Which of these 8 crystals of space group Cmm2 has a minimum direct gap of 2.34 eV, within 0.07 eV? To find out, I calculate the minimum direct gap for one candidate at a time with PBEsol in SIESTA 5.4.2. I should mention that the geometries were relaxed with r2SCAN before these calculations were done.

The table below gives the known mean atomic mass of each candidate.

| candidate | mean atomic mass (u) |
|---|---|
| Mg2Sb3AsO12 | 37.82 |
| Hf2SiSnO8 | 52.65 |
| ZrHf2SiO8 | 50.36 |
| Mg2TaSb3O12 | 43.71 |
| Hf2TiSiO8 | 46.74 |
| Hf2SiGeO8 | 48.81 |
| Mg2BiSb3O12 | 45.27 |
| Ba3ZrTi2O9 | 49.53 |

For crystals of space group Cmm2, earlier results suggest that the mean atomic mass and the minimum direct gap mostly rise together: a higher mean atomic mass tends to mean a larger minimum direct gap. I chose the candidates with this in mind. Starting with Hf2TiSiO8, the result was 2.01 eV. The value is too low, so the next choice was Ba3ZrTi2O9, whose mean atomic mass is higher at 49.53 u. It came out at 2.34 eV. That matches the target of 2.34 eV within the tolerance, so this is the crystal I was looking for. It took two runs to find it.